For ZrWMo2N4 (P-3m1), we want a density of 10.56 g/cm³ (within 0.04 g/cm³) and ask which biaxial strain in the (0001) plane gives it. Calculations with PBE in VASP 6.6.1 were used to find out. The runs were limited to -2.4, -1.2, 0, +1.2 and +2.4 %, so no other settings were available to us.

At 0 %, the result is 10.20 g/cm³. Our current value is too low. From physics we expect that stretching a crystal usually lowers its density. Following that, we chose -2.4 %, and it gave 10.57 g/cm³. We stopped here, since this result is within the tolerance. In total the search took two runs. To hit 10.56 g/cm³ exactly, interpolation between the runs suggests a setting of about -2.34 %.